The task was to find which of 12 films with (100) faces had an ionisation energy of 8.827 eV, within 0.100 eV. The ionisation energy was calculated with LDA in Quantum ESPRESSO 7.5 for one candidate at a time. All structures used here had first been relaxed with PBEsol. Earlier calculations had given the band gap for every candidate. The values were as follows.

```
candidate       crystal structure                    film  band gap (eV)
GaIn4As4P(100)              I-4m2                   8.4 Å            0.8
Hf5S2O8(100)                    –  12 Å, S at the surface            1.4
Zr3Se2O4(100)                   –  8 Å, Se at the surface            1.8
Al2O3(100)                   C2/m                  22.9 Å            4.3
K2HgO2(100)                I4/mmm                   7.8 Å            1.4
SiGe(100)                    C2/m        12.8 Å, H-capped            0.8
SiO2(100)                  rutile                  14.7 Å            4.5
ZrO2(100)                P4_2/mnm                   9.7 Å            4.0
Al5As3P2(100)               I-4m2                   7.9 Å            1.1
Ga2PN(100)                 Pmn2_1                   7.0 Å            1.8
HfO2(100)                  rutile                   4.8 Å            4.2
Si4C(100)                   I-4m2                   3.5 Å            0.2
```

We used a trend seen in earlier results for films with (100) faces: a larger band gap mostly went with a higher ionisation energy.

1. Zr3Se2O4(100) was taken first, and its ionisation energy came out at 6.619 eV.
2. That was too low, so a crystal with a larger band gap came next: HfO2(100), whose band gap was 4.2 eV. It gave 7.939 eV.
3. Since the value was too low, the next candidate had a larger band gap. This was SiO2(100), with a band gap of 4.5 eV, and it gave 8.825 eV.

With this result close enough to 8.827 eV, the search among the crystals was complete.